# Searching crystals of space group P2 for a chosen effective electron mass

Using PBE in CP2K, we will calculate the effective electron mass of 11 crystals of space group P2 one by one until we find one at 0.753 mₑ, allowing a deviation of 0.100 mₑ.

The table below collects the band gap for all candidates, known from earlier calculations.

| candidate | band gap (eV) |
|---|---|
| ZnCdW2O8 | 3.048 |
| TaVAl2O8 | 1.663 |
| LuYTa2O8 | 4.144 |
| CdHgTeS | 0.394 |
| ZrSnTeS3 | 0.982 |
| SiGePbO6 | 1.436 |
| TaAl2PO8 | 3.433 |
| LuTa2AlO8 | 3.574 |
| SiSn3O8 | 0.992 |
| TiSn3O8 | 1.835 |
| TaAl2SbO8 | 2.512 |

Earlier results for crystals of space group P2 show that those with a larger band gap mostly have a larger effective electron mass. We can use this to guide the choice.

Starting with CdHgTeS, the calculation yields 0.182 mₑ. This is too low, so a crystal with a larger band gap is taken next: SiSn3O8, with 0.992 eV. It gives 0.171 mₑ. The result for SiSn3O8 moved away from the target, against the rule of thumb. So band gap is not all that counts, and the search continues. Because the result is too low, we choose TaVAl2O8, whose band gap of 1.663 eV is larger. Its result is 2.931 mₑ. Because the result is too high, we choose SiGePbO6, whose band gap of 1.436 eV is smaller. Its result is 0.760 mₑ. Here we have found the crystal we wanted, after four runs.